## MgTe (wurtzite): finding the uniaxial strain along z that gives the wanted shortest interatomic distance

The task: find the uniaxial strain along z at which MgTe (wurtzite) has a shortest interatomic distance of 2.836 Å, within 0.001 Å. We use PBE in the unnamed plane-wave code for each run. Keep the available settings in mind. They are 0, +0.6, +1.2, +1.8, +2.4 and +3 %, and nothing in between.

Our first setting is 0 %. It gives 2.818 Å. With the value too low, we look to what we know: stretching a crystal usually moves its atoms apart. This points to +0.6 %, which gives 2.822 Å.

Good direction, but we need more. At +1.2 % the result is 2.827 Å. The linear estimate from the last two runs is about +2.28 %. The nearest setting is +2.4 %. There we get 2.836 Å. Good, that is within the tolerance. No more runs are needed.

All the runs above are gathered in the next table. The order is the order in which they were run.

```
strain (%)	shortest distance (Å)
0	2.818
0.6	2.822
1.2	2.827
2.4	2.836
```